The elastic constant C33 is to be calculated, candidate by candidate, for 14 crystals that contain germanium until one matches 163 GPa within 10 GPa. All runs use MACE-MPA-0+D3(BJ) in MACE 0.3.16.

The table lists the formation energy for every candidate, taken from previous calculations.

| candidate | formation energy (eV/atom) |
|---|---|
| Zr2GeSnO8 (I-42m) | -2.703 |
| HfTiGe2O8 (I-4) | -2.643 |
| GeBiTe3 (P-31m) | -0.157 |
| PbGeO3 (R32) | -1.423 |
| Mg2SiGeN4 (I-4) | -1.037 |
| GeSn4Se10 (P-3m1) | -0.362 |
| SiGeSn2O8 (I-4) | -2.059 |
| ZrHfGe2O8 (I-4m2) | -2.776 |
| Cd2SiGeN4 (I-4) | -0.407 |
| Mg3ZnGe2O8 (P-3m1) | -2.284 |
| Zn4Si3GeAs8 (P-4) | -0.150 |
| ScNbSiGeO8 (I-4m2) | -2.746 |
| LaTaGe2O8 (I-4m2) | -2.516 |
| GePTe3 (R-3) | 0.091 |

The choice of the next candidate follows a trend seen in earlier results for crystals that contain germanium: a higher formation energy mostly accompanies a lower elastic constant C33.

For GeBiTe3, the first candidate, the elastic constant C33 comes out as 44 GPa.

The result falls short of the target. We turn to Mg2SiGeN4, whose formation energy is lower at -1.037 eV/atom, and obtain 190 GPa.

Since the value lies above the target, we choose Cd2SiGeN4, a crystal with a higher formation energy (-0.407 eV/atom). It returns 168 GPa.

This is the crystal sought, and the search ends after three runs.